A search over pressure for a given density in Si3Ge4Sn2C (P3m1)

The aim here is a density of 4.914 g/cm³ for Si3Ge4Sn2C (P3m1), accurate to 0.020 g/cm³, and the setting to vary is the pressure. All runs use PBE in VASP. The calculations are limited to a fixed set of settings, namely 0, 2, 4 and 8 GPa, and no values in between are available.

At 0 GPa, the starting point, the result is 4.631 g/cm³.
The value so far is too low. Since pressure raises the density, the next setting should lie on the side this indicates, and so we take 2 GPa, which gives 4.772 g/cm³.
From a linear estimate based on the last two runs, the target should lie near 4.0 GPa. The run at 4 GPa, as close as the settings allow, gives 4.900 g/cm³.
With this the target of 4.914 g/cm³ is reached within the tolerance, and the search ends after three runs.